The task is to find the number of layers at which MoSeS (Pnma) has an ionisation energy of 5.306 eV, to within 0.010 eV. The calculations use r2SCAN+D3(BJ) in VASP 6.6.1. The choice of settings is limited to 1, 2, 3 and 4 layers.

The search begins at 2 layers, with a result of 5.433 eV. Since the value is too high and the direction is unknown, we try 3 layers. This gives 5.331 eV. The last step went the right way but not far enough. The next run, at 4 layers, gives 5.299 eV. The result lies within the tolerance, and the target of 5.306 eV is met after three runs.